Selecting from crystals that contain oxygen by mean nearest-neighbour distance

The task is to find, among 12 crystals that contain oxygen, a crystal whose mean nearest-neighbour distance is 1.8580 Å, within 0.0100 Å. Each candidate is calculated in turn with PBEsol as implemented in GPAW 26.7.0. For all candidates, the mean atomic mass is known in advance, as given in the following table.

```
candidate           mean atomic mass (u)
Na2ZnGeO4 (C222_1)                 31.00
HfTiSn2O6 (Amm2)                   55.98
Sr4TeO3 (Pm-3m)                    65.76
ScTaO4 (I4_1md)                    48.32
SrAs2O6 (P-31m)                    37.05
TaNb2PO10 (Pm)                     39.84
Ca2TaBiO6 (Fm-3m)                  56.61
Nb2AgBiO6 (Pmm2)                   59.87
ReO2 (rutile)                      72.74
AgSbO3 (P4/mbm)                    55.53
Y2ScAlO6 (R-3)                     34.57
HfMoO5 (I4mm)                      50.63
```

In crystals that contain oxygen, as earlier results show, those with a higher mean atomic mass mostly also have a larger mean nearest-neighbour distance. The search is directed accordingly.

The first candidate is Nb2AgBiO6, with a mean nearest-neighbour distance of 2.0383 Å. The result lies above the target. Moving to a lower mean atomic mass, we calculate HfMoO5 (mean atomic mass 50.63 u) and find 1.8513 Å. This crystal matches the target of 1.8580 Å within the tolerance and is the one that was looked for.